**Share of Nb replaced by Hf as a control on the density of states near the Fermi level of NbMoN2 (P-6m2)**

We search for the share of Nb replaced by Hf that brings the density of states near the Fermi level of NbMoN2 (P-6m2) to 0.412 states/eV per atom, with a tolerance of 0.007 states/eV per atom. Each run uses revPBE in VASP. These calculations start from structures relaxed with PBEsol. The choice of settings is limited to 0, 33.3, 66.7 and 100 %.

A first run at 66.7 % returns 0.292 states/eV per atom. The result falls short of the target. A second run at 0 % is needed to see the trend, and it yields 0.414 states/eV per atom. This falls within the tolerance. The search is complete after two runs.